Which of 10 films that contain aluminium has a surface energy of 0.923 J/m², within 0.070 J/m²? Candidates are calculated one after another with PBEsol, run in SIESTA.

Values of mean nearest-neighbour distance from earlier calculations are given for each candidate in the table below.

```
candidate,crystal structure,film,mean nearest-neighbour distance (Å)
Al2BiAs(11-20),R3m,4.3 Å,2.509
Al2O3(11-20),R-3,4.8 Å,1.786
AlP(10-10),wurtzite,16.8 Å,2.354
SrAl2Si2(11-20),P-3m1,8.4 Å,2.608
Al2In(10-10),CdI2 type,15.9 Å,2.843
Al3Ni(11-20),R-3m,4.3 Å,2.511
Al5CoNi4(110),P4/mmm,4.0 Å,2.473
AlCoCu(110),half-Heusler,3.9 Å,2.375
AlCo2Si2(10-10),P-3m1,10.2 Å,2.269
Al3NiCu(11-20),P3m1,4.1 Å,2.435
```

Among films that contain aluminium, a larger mean nearest-neighbour distance has mostly gone with a lower surface energy in earlier results. The choice is guided by this. Al5CoNi4(110) is calculated first. Its surface energy comes out as 2.174 J/m². To bring the result down, Al2In(10-10) is calculated next, with a larger mean nearest-neighbour distance of 2.843 Å. It gives 0.438 J/m². The value lies below the target. A smaller mean nearest-neighbour distance is therefore sought, and SrAl2Si2(11-20), at 2.608 Å, gives 0.950 J/m². The search is complete after three runs: SrAl2Si2(11-20) gives 0.950 J/m².